Which biaxial strain in the (001) plane gives Hf2Ta3WC6 (Cm) the wanted density

SevenNet-0 calculations in SevenNet are used to find the biaxial strain in the (001) plane that gives Hf2Ta3WC6 (Cm) a density of 13.95 g/cm³. A result within 0.02 g/cm³ counts as a match. The choice of setting is limited to -1, 0, +1 and +2 %.

The first run, at +1 %, gives 13.84 g/cm³. A value that is too low calls for a change of setting. It is known that stretching a crystal usually lowers its density. This points to −1 %. With −1 %, the value is 14.08 g/cm³. A linear estimate from the last two runs puts the target near +0.1 %. The run is made at 0 %, the closest available setting. The result is 13.96 g/cm³. That is within the allowed distance from 13.95 g/cm³. The search is complete.

Runs, in the order performed:

| strain (%) | density (g/cm³) |
|---|---|
| 1 | 13.84 |
| −1 | 14.08 |
| 0 | 13.96 |